We want the share of Ge replaced by Si that brings the mean nearest-neighbour distance of SrEuGe4 (I-4m2) to 2.653 Å, allowing 0.008 Å either way. Calculations with PET-OMat-S in UPET 0.3.1 settle this. The settings we can compute are limited to 0, 25, 50, 75 and 100 %.

To begin with, we calculate at 0 % and get 2.756 Å.

A first run at the outermost setting gave a value that was too high. The only way to go from there is toward the other end, so we tried 25 % next and got 2.713 Å.

Drawing a straight line through the last two results puts the target at about 60 %. We run at 50 %, the closest setting available, and get 2.656 Å.

With that, the result is within the tolerance and the search is done.